For CrMoN2 (Pmm2), the biaxial strain in the (001) plane is sought at which the volume per atom equals 9.154 Å³ within a tolerance of 0.010 Å³. The calculations are done with PBE in VASP 6.6.1. Runs are possible at -1.5, -1, -0.5 and 0 %, and at no intermediate or other setting.

The initial calculation at 0 % yields 9.183 Å³. The current value is too high. It is known that stretching a crystal usually gives it more volume, so the search continues with -1 %, which yields 9.056 Å³. The target falls between the values obtained at -1 % and at 0 %. A run at -0.5 %, between these settings, gives 9.119 Å³. The search ends without a setting that reaches 9.154 Å³ within the tolerance. Between the neighbouring settings -0.5 % and 0 % the target is crossed, but neither result is close enough. Of the two, 0 % comes closest with 9.183 Å³. Interpolating linearly gives about -0.23 %.